**Locating the biaxial strain in the (100) plane that yields a desired density for YB3O6 (Ibam)**

This section locates the biaxial strain in the (100) plane at which the calculated density of YB3O6 (Ibam) equals 3.597 g/cm³, within 0.010 g/cm³. All runs use r2SCAN+SOC in the unnamed code. Only the settings -2.4, -1.2, 0, +1.2 and +2.4 % are admissible for the calculations.

We start at 0 % and obtain 3.686 g/cm³. +2.4 % is chosen next because the value is too high and stretching a crystal usually lowers its density. This run gives 3.571 g/cm³. As the target falls between the values at 0 % and +2.4 %, we try +1.2 %, which gives 3.628 g/cm³. Between the neighbouring settings +1.2 % and +2.4 %, the results enclose the target of 3.597 g/cm³ without either falling inside the tolerance. The best available value is 3.571 g/cm³, obtained with +2.4 %. Interpolating linearly, the target would be reached at about +1.9 %.